Which of 9 crystals of two elements has a density of 2.79 g/cm³, within 0.40 g/cm³? We calculate the density one candidate at a time with RPBE in VASP.

Known values of mean atomic mass for all candidates are given below.

```
candidate,structure,mean atomic mass (u)
MgB2,cubic Laves,15.31
TiO2,rutile,26.62
FePt,P4/mmm,125.46
WC,Cmmm,97.93
GaSb,zinc blende,95.74
Sc2C,antifluorite,33.97
TiSi2,Immm,34.68
CdS,rock salt,72.23
ZnS,zinc blende,48.72
```

Guided by earlier results, in which crystals of two elements with a higher mean atomic mass mostly show a higher density, the search proceeds accordingly. TiSi2 is tried first, with a density of 4.00 g/cm³. Since the value lies above the target, we turn to TiO2, whose mean atomic mass is lower at 26.62 u. It gives 4.04 g/cm³. Contrary to the rule of thumb, TiO2 moved the result away from the target. The mean atomic mass alone does not decide, and the search goes on. Since the value lies above the target, we turn to MgB2, whose mean atomic mass is lower at 15.31 u. It gives 2.77 g/cm³. With this result, the crystal matching 2.79 g/cm³ is found.